# Finding the share of Ag replaced by Au that gives Ag (fcc) a set Debye temperature

For Ag (fcc), the share of Ag replaced by Au that gives a Debye temperature of 220.35 K, within 5.00 K, is sought with PBEsol calculations in VASP. Runs can be made at 0, 25, 50, 75 and 100 % and at no other settings.

At 50 %, the result is 200.25 K. This is below the target. To find the direction, a second run follows at 25 %, giving 218.19 K. That is close enough to 220.35 K, within tolerance, so no further run is made.